### Worked exercise: searching crystals that contain tantalum for a given band gap

Problem: among 9 crystals that contain tantalum, find one with a band gap within 0.100 eV of 2.845 eV. Method: r2SCAN+rVV10, in the unnamed plane-wave code, calculating one candidate after another.

Before the search, we gather the formation energy of each candidate from earlier calculations into a table.

```
candidate,formation energy (eV/atom)
TaPt2S6 (C2/m),-0.676
Ta3VO10 (Amm2),-2.821
Ta6AlNi (Pm-3),-0.082
Sr2TaBiO6 (Pmm2),-2.657
Ta2Ni3 (P4/nmm),-0.284
Na2TaNbO6 (R-3),-2.849
Ta2Al3Ir (P6_3/mmc),-0.637
Sc2TaVO8 (I-4),-3.330
TaNbAl2Pb4O12 (I4/mmm),-2.446
```

Since earlier results for crystals that contain tantalum show the band gap mostly falling as the formation energy rises, we choose candidates with this in mind.

Starting with Ta6AlNi, we find a band gap of 0.000 eV.

We are below the target, so we move to Na2TaNbO6, with a lower formation energy of -2.849 eV/atom. Its result is 2.860 eV.

Since this crystal meets the target, the search is finished after two runs.